The aim was a mean nearest-neighbour distance of 2.250 Å for ZrHf2WC4 (C2/m), within 0.001 Å, by varying the biaxial strain in the (100) plane. Calculations used SevenNet-l3i5 in SevenNet 0.13.0. Only -1.5, -1, -0.5 and 0 % are available as settings for the runs.

The run at −0.5 % gives 2.254 Å. The current result is too high. Because stretching a crystal usually moves its atoms apart, the search moved to −1.5 %, which gave 2.247 Å. A straight line through the last two runs reaches the target at about −1.07 %. The nearest available setting is −1 %, which gives 2.250 Å. This lies within the tolerance, which ends the search after three runs.